## Finding a target Fermi velocity among crystals of space group I4/mmm

We search among 11 crystals of space group I4/mmm for one whose Fermi velocity equals 4.372 ×10⁵ m/s to within 0.200 ×10⁵ m/s. Each candidate is calculated in turn, using PBEsol in VASP.

Before the search begins, it helps to recall the volume per atom of each candidate, which earlier calculations have already provided. These values are given in the following table.

```
candidate  volume per atom (Å³)
TiCo3                      11.3
Na3Hg                      27.4
Fe2PdPt                    13.3
Co3Ni                      10.4
HfCu2                      14.6
Li3Ag                      16.1
TiIr3                      14.2
LaC2                       16.5
TiH2                        7.0
TiW2                       15.6
PtRhRu2                    13.8
```

Earlier results for crystals of space group I4/mmm show that those with a larger volume per atom mostly have a higher Fermi velocity as well. This trend guides the choice of which candidate to try next.

1. For the first candidate, Li3Ag, the Fermi velocity is found to be 7.732 ×10⁵ m/s.
2. Being above the target, the result points toward a smaller volume per atom, so we calculate TiH2 (7.0 Å³) and find 2.496 ×10⁵ m/s.
3. If the last two results are joined by a straight line, the target falls at a volume per atom of about 10.3 Å³. The nearest candidate still available is Co3Ni, at 10.4 Å³, with a result of 3.051 ×10⁵ m/s.
4. That result is too low, so a crystal with a larger volume per atom comes next: Fe2PdPt, whose volume per atom is 13.3 Å³. It gives 4.476 ×10⁵ m/s.

This is within the tolerance around the target of 4.372 ×10⁵ m/s, so the crystal sought has been found.